## Screening crystals of two elements for a target volume per atom

This workflow searches 11 crystals of two elements for a volume per atom of 7.36 Å³, accepting results within 0.70 Å³. Each candidate is calculated in turn with BLYP+D3 in VASP. The candidates, with their known values of mean atomic mass, are as follows.

| candidate | mean atomic mass (u) |
|---|---|
| MgSi (P4/mmm) | 26 |
| TiO2 (I4_1/amd) | 27 |
| NiO (rock salt) | 37 |
| HfSi2 (Cmcm) | 78 |
| LaTe (rock salt) | 133 |
| HgS (zinc blende) | 116 |
| Cu2O (Pn-3m) | 48 |
| GaP (wurtzite) | 50 |
| TaSe2 (CdI2 type) | 113 |
| LiF (rock salt) | 13 |
| Re2C (P6_3/mmc) | 128 |

In earlier results for crystals of two elements, crystals whose mean atomic mass is higher mostly have a volume per atom that is larger as well. This trend steers the search.

We begin with TiO2, which gives 11.62 Å³. The result lies above the target. We therefore move to a lower mean atomic mass and try LiF (13 u), which gives 7.64 Å³. This crystal meets the target of 7.36 Å³, which concludes the search after two runs.